Which of 9 crystals of space group C2 that contain nitrogen has a formation energy of -0.857 eV/atom, within 0.040 eV/atom? The formation energy is calculated for one candidate at a time, with PBE in VASP. The volume per atom of every candidate is known from earlier calculations. Here they are.

```
candidate      volume per atom (Å³)
MgZn3Si2Sn2N8                 12.21
YScN2                         13.17
Ta2Nb4CN2                     13.69
Zr3SiGe2N8                    12.84
Al2Ga4As3P2N                  20.10
Ta3Nb3C2N4                    11.78
YSc2AlIn2N6                   12.14
Zr6Hf2C3N5                    12.37
In4AgAu3I4N4                  25.16
```

Earlier results for crystals of space group C2 that contain nitrogen show a trend. Those with a larger volume per atom mostly have a higher formation energy. This guides the choice.

1. For YScN2, the first candidate, the calculation gives -1.768 eV/atom.
2. Below target, so the search turns to a larger volume per atom. Al2Ga4As3P2N has 20.10 Å³ and gives -0.391 eV/atom.
3. The value is above the target. Next is Ta2Nb4CN2, with a smaller volume per atom of 13.69 Å³. It gives -0.836 eV/atom.

Close enough. This is the crystal with a result near -0.857 eV/atom, and no more candidates are needed.